To find the pressure that gives Ge2SeS (R-3m) a density of 5.267 g/cm³ within 0.020 g/cm³, I ran PET-OMAD-S calculations in UPET. The available settings for runs are 0, 2, 4 and 6 GPa, and no others.

Starting at 4 GPa gives 5.545 g/cm³. The value so far is too high. Since pressure raises the density, the next run was 0 GPa, which gave 5.259 g/cm³. This meets the target of 5.267 g/cm³ within the tolerance, and the search stops after two runs.